The goal is to find, among 8 crystals of space group Pmn2_1, a crystal whose effective electron mass is 0.330 mₑ to within 0.030 mₑ. The effective electron mass was computed with PBEsol in VASP 6.6.1, candidate by candidate. Earlier calculations give the following minimum direct gap for the candidates:

```
candidate   minimum direct gap (eV)
LaTaO4                          4.3
KLaC2O6                         3.9
Cu2HgSiS4                       0.5
Ba2CdHgTe4                      0.9
Mg2GaAgS4                       2.2
YTaO4                           4.5
AlGaS3                          1.4
ScTaO4                          4.1
```

Earlier results for crystals of space group Pmn2_1 show that a larger minimum direct gap mostly goes with a larger effective electron mass, so that's a useful guide for picking the next candidate.

The first calculation is for Cu2HgSiS4. It gives 0.146 mₑ. That's below the target. Next is AlGaS3, whose minimum direct gap is larger at 1.4 eV, and it gives 0.316 mₑ. It's within the tolerance, so this is the one. Total: two runs.